This section searches 12 crystals of three elements for a transverse speed of sound of 2.54 km/s, within 0.07 km/s. Each candidate is calculated in turn with PBEsol in the unnamed plane-wave code. For each candidate, the volume per atom is already known from previous calculations. The table collects these values.

| candidate | structure | volume per atom (Å³) |
|---|---|---|
| Y3AlN4 | R-3m | 12.8 |
| Ta2SiGe | Pmmm | 15.9 |
| Lu3NbO7 | Pnma | 12.5 |
| SrPt2Si | P6_222 | 19.9 |
| TeSO6 | R-3 | 9.6 |
| NbV5C3 | P31m | 11.2 |
| Nb2Si2C3 | I4/mmm | 11.2 |
| TaAlO4 | Pnc2 | 10.1 |
| La3AlN | Pm-3m | 25.4 |
| V2Ru3Ge2 | R3m | 14.3 |
| TiAlCu | half-Heusler | 15.8 |
| ScInN2 | Pmn2_1 | 14.8 |

Among crystals of three elements, a larger volume per atom mostly goes with a lower transverse speed of sound. The search uses this to pick candidates.

1. The first candidate is Nb2Si2C3. Its transverse speed of sound comes out as 4.21 km/s.
2. The result is too high. So the search turns to a larger volume per atom. The choice is SrPt2Si, at 19.9 Å³. Its result is 1.90 km/s.
3. A linear estimate from the last two results gives a volume per atom of about 17.5 Å³. The closest remaining candidate is Ta2SiGe, with 15.9 Å³. Its result is 2.58 km/s.

This value is close enough to the target. No further crystal is checked.